# Finding the biaxial strain in the (10-10) plane at which SiGe (P-6m2) reaches a target volume per atom

This search varies the biaxial strain in the (10-10) plane for SiGe (P-6m2) until its volume per atom comes within 0.06 Å³ of 20.63 Å³. Each run uses r2SCAN in GPAW. Runs are possible only at -3.6, -2.4, -1.2 and 0 %.

A run at 0 % opens the search with 21.45 Å³. The current result is too high. It is known that stretching a crystal usually gives it more volume. This points to -2.4 %, which gives 20.66 Å³. That is within the tolerance. The search ends after two runs.